### Finding the biaxial strain in its plane that gives SnO (single layer) a chosen mean nearest-neighbour distance

We want the biaxial strain in its plane at which SnO (single layer) has a mean nearest-neighbour distance of 2.231 Å. A deviation of up to 0.002 Å is acceptable. The calculations use PBEsol in GPAW 26.7.0. Only the settings 0, +1, +2 and +4 % are open to us.

First run: at 0 %, the result is 2.221 Å. At this point the value is too low. A known fact helps here: stretching a crystal usually moves its atoms apart. It points the search toward +2 %. The value for +2 % is 2.240 Å. The last two runs define a straight line. That line hits the target at roughly +1.1 %. The run at +1 %, the nearest setting, gives 2.231 Å. This meets the target within the tolerance. The search took three runs.